**Target density of RuMo3Si8 (Cmmm): search over the share of Mo replaced by Ir**

We search for the share of Mo replaced by Ir that gives RuMo3Si8 (Cmmm) a density of 5.7 g/cm³ within 0.1 g/cm³. The density is calculated with PBEsol in VASP 6.6.1. Only the settings 0, 33.3, 66.7 and 100 % are available for calculation.

At 100 %, the first run yields 8.2 g/cm³. At the starting setting, which lies at one end of the range, the value came out too high. All remaining candidates lie on one side of this setting. Of these, 66.7 % was run next. Its result is 7.5 g/cm³. A larger step in the same direction is needed. The run at 33.3 % gives 6.5 g/cm³. A linear estimate from the last two runs places the target near 7 %. The run at 0 %, the nearest available setting, gives 5.7 g/cm³. The target is met within the tolerance. The search ends with this run.